Finding the pressure that gives HfTiO4 (P-4m2) a target lattice parameter c

This work finds, by r2SCAN calculations with GPAW, the pressure for which the lattice parameter c of HfTiO4 (P-4m2) equals 5.03 Å to within 0.01 Å. We considered exclusively the values 0, 3, 6 and 12 GPa.

The first run, at 0 GPa, gives 5.17 Å.

At this stage the result is too high. It is known that pressure usually shortens the lattice parameters. The search therefore moves to 3 GPa, which yields 5.13 Å.

A straight line through the last two runs reaches the target near 10.5 GPa. The nearest available setting, 12 GPa, gives 5.03 Å.

Agreement with the target of 5.03 Å is within the tolerance, which concludes the search after three runs.